**Setting the minimum direct gap of BaTiO3 (R3m) through the strain along [0001] under uniaxial stress**

The goal is a minimum direct gap of 4.082 eV for BaTiO3 (R3m), within 0.040 eV. We look for the strain along [0001] under uniaxial stress that gives it. The runs use G0W0@PBEsol in VASP 6.6.1. One point on the geometry. The structures come from an earlier relaxation with PBEsol. There are runs at -4.5, -3, -1.5 and 0 %. Those are the only settings we can use.

We start at 0 %. The result is 4.278 eV. With the extreme setting yielding an excessive value in the first run, the remaining candidates all lie on a single side. The subsequent calculation at -1.5 % returns 4.093 eV. This meets the target 4.082 eV within the tolerance. No more runs are needed.